We look for a crystal among 13 crystals that contain cobalt whose maximum lasting d-shell moment is 0.15 μB, to within 0.02 μB. Each candidate is calculated in turn with PBEsol+DMFT, using w2dynamics. Before these calculations, all structures were relaxed with r2SCAN. The calculations assume a paramagnet at 600 K. Earlier calculations provide the maximum instantaneous d-shell moment for every candidate, as summarised below.

```
candidate          max. instantaneous moment of a d shell (μB)
CoGe2 (rutile)                                             1.3
Co2C (Pnnm)                                                1.5
CoW (CsCl type)                                            1.6
Al2CoIr (Heusler)                                          1.4
AlGa2Co2 (P-3m1)                                           1.4
CoIr2Sn3 (Cmmm)                                            1.4
Co2SiGe (P2_1)                                             1.3
Ta2Al3Co (R-3m)                                            1.4
Co2ReGe (Heusler)                                          1.5
CoNi2RuSi8 (R-3m)                                          1.3
Co3IrSi3Ge (R3)                                            1.3
TiNbCo4 (Pmma)                                             1.8
Co2SiGe3 (Pn-3m)                                           1.3
```

For crystals that contain cobalt, previous results indicate that the maximum lasting d-shell moment is mostly larger where the maximum instantaneous d-shell moment is larger. This trend is used to choose candidates. A first calculation, for TiNbCo4, yields 0.32 μB. The result lies above the target. We therefore move to a smaller maximum instantaneous d-shell moment and calculate CoW (1.6 μB), which yields 0.80 μB. For CoW the value moved the wrong way, which shows that the maximum instantaneous d-shell moment is not the only factor. The search continues from here. To bring the value down, we go to a smaller maximum instantaneous d-shell moment. The candidate CoGe2, at 1.3 μB, gives 0.16 μB. This crystal therefore meets the requirement, which completes the search.